Problem: which of 10 crystals of space group P-6m2 that contain nitrogen has a Fermi velocity of 6.1 ×10⁵ m/s within 0.1 ×10⁵ m/s? The Fermi velocity is calculated one candidate at a time with r2SCAN in the unnamed code.

Values of mean atomic mass, already known for all candidates, are as follows.

| candidate | mean atomic mass (u) |
|---|---|
| HfTiN2 | 63.6 |
| WMoN2 | 77.0 |
| NbMoN2 | 54.2 |
| Mo2PN | 59.2 |
| TaMoCN | 75.7 |
| TaWN2 | 98.2 |
| Re3N | 143.2 |
| NbRuN2 | 55.5 |
| SrTiN2 | 40.9 |
| ZrHfN2 | 74.4 |

Among crystals of space group P-6m2 that contain nitrogen, a higher mean atomic mass has in earlier results mostly gone with a higher Fermi velocity. The choice of candidates follows this rule.

Calculation begins with NbMoN2, which gives 4.8 ×10⁵ m/s. Too low. Next: TaMoCN, with a higher mean atomic mass (75.7 u). Result: 5.1 ×10⁵ m/s. The value is below the target, which calls for a higher mean atomic mass. TaWN2, at 98.2 u, gives 5.5 ×10⁵ m/s. A straight line through the last two results puts the target at a mean atomic mass of about 131.9 u. Of the crystals left, Re3N comes nearest, with 143.2 u, and gives 6.1 ×10⁵ m/s. This is the crystal sought. The search is complete after four runs.